The aim is to find the pressure at which InTe (rock salt) has a change in volume per atom of -4.4 % to within 0.3 %. Each run is a PBE calculation in VASP. Only 1, 2, 3 and 4 GPa can be used as settings for the runs.

Starting from 3 GPa gives -6.2 %.

The value is too low, but a single point gives no direction. At 2 GPa the result is -4.4 %.

With the result this close to -4.4 %, within the tolerance, no further runs are needed. The search took two runs.